There are 14 films with (010) faces to choose from, and the one wanted has an electron affinity of 3.25 eV, to within 0.10 eV. Its electron affinity is found by calculations with MS2 in VASP 6.6.1, done for one candidate after another. The crystal structures used here had been relaxed beforehand with a different method, PBEsol. For each candidate, the band gap has been calculated before, and the values are given in the table below.

| candidate | crystal structure | film | band gap (eV) |
|---|---|---|---|
| K4TeC4S3N4(010) | – | 13 Å, Te at the surface | 4.0 |
| Ge2SiN4(010) | P2_1/m | 7.6 Å | 1.2 |
| Al2GaIn3As3P3(010) | Cm | 12.3 Å | 1.4 |
| Al2In3As4N(010) | R3m | 8.1 Å | 0.9 |
| Sb4Te5Se(010) | C2/m | 8.5 Å | 0.7 |
| K4SeC4S3N4(010) | – | 13 Å, Se at the surface | 4.5 |
| SnS(010) | Pnma | 6.0 Å | 0.7 |
| MgZnO2(010) | – | 11 Å, Mg at the surface | 1.8 |
| B4PN3(010) | Cm | 6.8 Å | 2.5 |
| Li2MnO2F(010) | Cc | 4.4 Å | 0.3 |
| MgZn2SnO4(010) | – | 11 Å, Sn at the surface | 2.1 |
| GePbSeS(010) | Pmn2_1 | 11.5 Å | 0.8 |
| KCSN(010) | – | 13 Å, S at the surface | 4.6 |
| SnPb5Se6(010) | C2/m | 12.9 Å | 0.6 |

Among films with (010) faces, the electron affinity has mostly been found to decrease as the band gap becomes larger in earlier results, so this helped decide which candidate to try next.

1. Starting with K4TeC4S3N4(010), the electron affinity comes out as 1.69 eV.
2. The result lies below the target, so MgZnO2(010) is tried next, as its band gap is smaller (1.8 eV). It gives 3.36 eV.
3. A linear estimate points to a band gap of about 1.9 eV. Among the remaining crystals, MgZn2SnO4(010) is closest (2.1 eV). For it, 3.50 eV is found.
4. The result for MgZn2SnO4(010) moved away from the target, against the rule of thumb, so the band gap is not all that counts. The search goes on from here. Since the result is above the target, a crystal with a larger band gap is chosen next. This is B4PN3(010), whose band gap is 2.5 eV, and it gives 3.28 eV.

The result is within the tolerance, which means this crystal is the answer, found after four runs.